Question: which of 14 crystals that contain lead has a volume per atom of 15.132 Å³, within 0.600 Å³? The volume per atom is calculated for one candidate at a time, with r2SCAN in the unnamed plane-wave code. The mean atomic mass, already known, is listed for each candidate:

| candidate | mean atomic mass (u) |
|---|---|
| SrSn2PbO6 (I-42m) | 63 |
| SnPbC2 (P3m1) | 87 |
| ScTaPb2O6 (P2_1/c) | 74 |
| CaZr2PbO6 (P4/mmm) | 53 |
| Ba2TiPbO6 (P4/mmm) | 63 |
| Al2SnPbO6 (P4/mmm) | 48 |
| ZnPbSe2 (Pmn2_1) | 108 |
| CdPbO3 (R-3) | 74 |
| CuHgPb2O4 (P4/mmm) | 93 |
| SiPb5C2 (P3m1) | 136 |
| ZnSn2Pb3Te6 (C2/m) | 141 |
| MgAu2Sn2Pb (R3m) | 144 |
| Ge7Pb (Pmm2) | 89 |
| PbSO3 (P2_1/m) | 57 |

Earlier results for crystals that contain lead show that those with a higher mean atomic mass mostly have a larger volume per atom. This guides the choice. First candidate: CaZr2PbO6, with a volume per atom of 14.132 Å³. The result lies below the target. The next candidate therefore has a higher mean atomic mass: PbSO3, at 57 u, which gives 14.735 Å³. PbSO3 meets the target with 14.735 Å³, after two runs.